### Finding the share of Ba replaced by Sr at which Ba6GaBiO2 (P4/mmm) reaches a target maximum zone-centre vibration frequency

The aim is to find the share of Ba replaced by Sr at which Ba6GaBiO2 (P4/mmm) has a maximum zone-centre vibration frequency of 247 cm⁻¹, within 2 cm⁻¹. Each run is a SevenNet-l3i5 calculation in SevenNet. No settings other than 0, 16.7, 50, 83.3 and 100 % can be run.

The first run, at 83.3 %, gives 242 cm⁻¹. The value is too low, and a single point gives no direction. A second run at 50 % gives 235 cm⁻¹. The result moved further from the target, so the setting is changed the other way, to 100 %. It gives 254 cm⁻¹. Result: no setting within tolerance. Best available is 83.3 % at 242 cm⁻¹. The target of 247 cm⁻¹ falls between 83.3 % and 100 %, and a linear fit between them gives about 90 %.